The task is to find the biaxial strain in the (100) plane that gives Y2Si2O7 (C2/m) a volume per atom of 12.60 Å³, to within 0.03 Å³. The volume per atom is calculated with PBEsol in Quantum ESPRESSO. Calculations can be run only at the settings -3, -2, -1 and 0 %.

The first run, at 0 %, gives 12.96 Å³. At this stage the value is too high. Because stretching a crystal usually gives it more volume, the search moves to -1 %. The result is 12.81 Å³. A linear estimate from the last two runs puts the target near -2.4 %. We run at -2 %, the closest available setting, and obtain 12.66 Å³. The target is still ahead. The next setting, -3 %, gives 12.50 Å³. The search therefore finds no suitable setting. The target of 12.60 Å³ lies between the results of the adjacent settings -3 % and -2 %. Both lie outside the tolerance. The closer one is -2 %, which yields 12.66 Å³. Interpolating linearly between the two gives about -2.4 %.